Which of 14 crystals that contain gallium has a band gap of 0.8 eV, within 0.1 eV? The band gap is calculated with r2SCAN in VASP 6.6.1, one candidate at a time. Each candidate's mean nearest-neighbour distance is known from earlier calculations and appears in the following table.

| candidate | mean nearest-neighbour distance (Å) |
|---|---|
| AlGaIn2N4 (P3m1) | 1.99 |
| Ga5InAs2N4 (P3m1) | 2.05 |
| Ga2AgAuS4 (P222_1) | 2.33 |
| MnGa (P4/mmm) | 2.67 |
| ZnAlGaO4 (I-4) | 1.81 |
| AlGa2Ag3S6 (P31c) | 2.42 |
| Y2AlGaN4 (P3m1) | 2.02 |
| LaGa5Co (P4/mmm) | 2.65 |
| GaInSb2 (P-4m2) | 2.72 |
| AlGa4SbAs4 (Cm) | 2.47 |
| Mg2GaAgSe4 (Pmn2_1) | 2.48 |
| La3GaBr3 (Pm-3m) | 3.07 |
| AlGaSbAs (I2_12_12_1) | 2.52 |
| Al2GaInSe4 (I222) | 2.58 |

Earlier results for crystals that contain gallium show that those with a larger mean nearest-neighbour distance mostly have a smaller band gap, and this guides the choice.

GaInSb2 comes first. Its band gap is 0.0 eV. That is too low, so a crystal with a smaller mean nearest-neighbour distance comes next: AlGa4SbAs4, with 2.47 Å. It gives 0.7 eV. It is therefore the crystal that was sought, and no further candidates need checking.